### Crystals that contain silver and the search for a wanted elastic constant C12

Using MACE-MPA-0 in MACE, we calculate the elastic constant C12 of 14 crystals that contain silver one after the other until one reaches 60 GPa within 4 GPa. The following table gives, for every candidate, the volume per atom known from earlier calculations.

```
candidate,volume per atom (Å³)
FeAg (P4/mmm),15.1
AgSnBi (R-3m),30.2
InAg6Sn (P-6m2),19.3
AgMo3 (Pm-3n),16.0
ScAgS2 (I-42d),24.7
CuAgPt2 (P4/mmm),15.3
La2AgAu4Sn (R-3m),23.6
AlNi2AgTe4 (I-42m),27.3
BeAg2SnSe4 (I-4),25.0
LaTi2AgO6 (P4/mmm),12.1
AgRh3 (P4/mmm),15.0
Ag2PtSn (F-43m),18.3
InCuAgAu (F-43m),17.4
CuAgIrRu (P3m1),14.6
```

The choice of the next candidate follows a trend seen in earlier results for crystals that contain silver: a larger volume per atom mostly comes with a lower elastic constant C12.

We take AlNi2AgTe4 first and obtain an elastic constant C12 of 51 GPa.

Too low a value calls for a smaller volume per atom. With 25.0 Å³, BeAg2SnSe4 fits, and its calculation yields 42 GPa.

The rule of thumb fails for BeAg2SnSe4, whose result lies further from the target. The volume per atom therefore does not determine everything, and we carry on. We are below the target and move to La2AgAu4Sn, whose volume per atom of 23.6 Å³ is smaller. This gives 62 GPa.

Here the result agrees with the target of 60 GPa, which identifies this crystal as the one sought.